The mean nearest-neighbour distance of SrMgH4 (Cmc2_1) is to be brought to 2.010 Å, within 0.003 Å, by choosing the pressure. Each run is a SevenNet-l3i5 calculation in SevenNet. The runs are restricted to 0, 2, 4 and 6 GPa, and no other settings are available.

We start at 6 GPa and obtain 1.943 Å. The current result is too low. Given that pressure usually brings the atoms closer together, 2 GPa is the sensible next choice, and it yields 1.982 Å. A linear estimate from the last two runs puts the target near -0.9 GPa. We take the closest setting, 0 GPa, and obtain 2.008 Å. That is close enough to the target, so we stop here.

Below is a summary of every run, listed in the order in which it was done.

```
pressure (GPa)  mean nearest-neighbour distance (Å)
6                                             1.943
2                                             1.982
0                                             2.008
```